Exercise: at which biaxial strain in the (001) plane does the volume per atom of RuWO4 (Cmmm) reach 11.04 Å³, within 0.02 Å³? We answer this with PBE calculations in SIESTA. Consider only -2.4, -1.2, 0, +1.2 and +2.4 %, since runs at any other setting are not possible here.

The first run, at 0 %, gives 11.13 Å³. With the value too high, the next setting is chosen on the side indicated by the fact that stretching a crystal usually gives it more volume. This is -1.2 %, and the result is 11.04 Å³. The tolerance is satisfied, and the search is complete.